The question is which of 17 crystals that contain cobalt has a maximum zone-centre phonon frequency without LO shift of 405.59 cm⁻¹, within 8.00 cm⁻¹. It is answered by calculating the maximum zone-centre phonon frequency without LO shift of the candidates one by one, with SevenNet-l3i5 in SevenNet. For all candidates, the mean atomic mass is known in advance. It is given in the table below.

| candidate | structure | mean atomic mass (u) |
|---|---|---|
| SrZrCo4Ge4 | C2/m | 71 |
| ZrCo3 | Cu3Au type | 67 |
| MgGa6Co6 | P6/mmm | 61 |
| Co6Cu | Cmcm | 60 |
| CoCu | P-3m1 | 61 |
| CoPtSi2Ge2 | R-3m | 76 |
| Al5Co | I4/mcm | 32 |
| Co2NiPdSn4 | P-3m1 | 95 |
| Ti4Al7Co | Imm2 | 37 |
| CoSi | P2_13 | 44 |
| AlCo4Ge | P-6m2 | 56 |
| CoIr2Si6 | P-3m1 | 68 |
| MnCoB2 | I-4m2 | 34 |
| Fe3Co2Ni | P-3m1 | 57 |
| CoPd2PtSi4 | Pm | 72 |
| InCoAu | P6_3/mmc | 124 |
| CoReP | Pnma | 92 |

Among crystals that contain cobalt, a higher mean atomic mass has mostly been found together with a lower maximum zone-centre phonon frequency without LO shift in earlier results. The search is guided by this rule.

1. To begin with, the maximum zone-centre phonon frequency without LO shift of ZrCo3 is calculated. It is 235.18 cm⁻¹.
2. The value is too low. The next candidate is therefore Al5Co, whose mean atomic mass of 32 u is lower, and 407.60 cm⁻¹ is found for it.

This result lies within the tolerance, and the search among the crystals is stopped here after two runs.